Which of these 10 crystals of space group Pca2_1 reaches a mean nearest-neighbour distance of 2.65 Å, within 0.01 Å? Candidates are calculated singly with PET-OMat-S in UPET. Each candidate's mean atomic mass is available from the start:

| candidate | mean atomic mass (u) |
|---|---|
| MnPBr | 55.3 |
| ZrSe2 | 83.1 |
| HfSe2 | 112.1 |
| HfS2 | 80.9 |
| NiAsP | 54.9 |
| MgZnSe2 | 61.9 |
| ZrO2 | 41.1 |
| CoAsS | 55.3 |
| ZrS2 | 51.8 |
| NiBiP | 99.5 |

Earlier results for crystals of space group Pca2_1 show that a higher mean atomic mass mostly goes with a larger mean nearest-neighbour distance. This guides the choice. Calculating NiBiP first yields a mean nearest-neighbour distance of 2.41 Å. This is too low, so a crystal with a higher mean atomic mass comes next: HfSe2, with a mean atomic mass of 112.1 u. It gives 2.65 Å. This crystal meets the tolerance and ends the search.